Which of 8 crystals that contain mercury has a density of states near the Fermi level of 0.100 states/eV per atom, within 0.020 states/eV per atom? The density of states near the Fermi level is calculated for one candidate at a time, with LDA in the unnamed code.

The table lists the candidates with their mean nearest-neighbour distance. The values come from earlier calculations.

| candidate | structure | mean nearest-neighbour distance (Å) |
|---|---|---|
| Al3Hg | P-6m2 | 2.81 |
| NiCu2Hg | P4/mmm | 2.60 |
| Na2MgHg | P6_3/mmc | 2.96 |
| HgTe | P6_3/mmc | 2.78 |
| ZnHg | P4/mmm | 2.76 |
| Ba2CuHgO4 | P4/mmm | 2.11 |
| Hg3TeS2 | I4/mmm | 2.65 |
| Hg2AsI | R3m | 2.64 |

Earlier results for crystals that contain mercury show that those with a larger mean nearest-neighbour distance mostly have a higher density of states near the Fermi level. This trend guided the choice of candidates. ZnHg is calculated first. Its density of states near the Fermi level comes out as 0.266 states/eV per atom. The value is too high. The search moves to a smaller mean nearest-neighbour distance. NiCu2Hg, with 2.60 Å, gives 0.289 states/eV per atom. The value for NiCu2Hg moved away from the target, against expectation. The mean nearest-neighbour distance is therefore not the whole story. The search goes on. Being too high, the result pointed to a crystal with a smaller mean nearest-neighbour distance. That was Ba2CuHgO4, at 2.11 Å, with a result of 0.096 states/eV per atom. This crystal is therefore the one sought.